Which share of Mo replaced by In gives Mo (bcc) a density of 10.103 g/cm³, within 0.030 g/cm³? We address this with PET-OMat-S calculations in UPET 0.3.1. Calculations are available only at 0, 12.5, 50, 87.5 and 100 %.

The first run, at 87.5 %, gives 7.724 g/cm³.

This value is too low. One run does not show the direction, so we try 100 %. It gives 6.894 g/cm³.

A linear estimate from the last two runs points to about 52 %. We run the closest available setting, 50 %. This yields 9.631 g/cm³.

The last step went the right way but not far enough. We continue to 0 %. It gives 10.091 g/cm³.

With this result inside the tolerance, the search stops.

The full sequence of runs is summarized below.

| share replaced (%) | density (g/cm³) |
|---|---|
| 87.5 | 7.724 |
| 100 | 6.894 |
| 50 | 9.631 |
| 0 | 10.091 |